The question is which pressure brings the volume per atom of SiC (zinc blende) to 10.407 Å³, within 0.010 Å³. Each run uses PBE in VASP. Runs can be made at 0, 2, 4 and 6 GPa and at no other settings.

At 0 GPa, the result is 10.499 Å³. Because pressure lowers the volume per atom, a value that is too high points to 4 GPa. That setting gives 10.310 Å³. On a straight line through the last two points, the target lies at about 1.9 GPa. A run at the nearest setting, 2 GPa, gives 10.402 Å³. That is close enough to 10.407 Å³, within tolerance, so no further run is made.

Every run described, listed in order:

| pressure (GPa) | volume per atom (Å³) |
|---|---|
| 0 | 10.499 |
| 4 | 10.310 |
| 2 | 10.402 |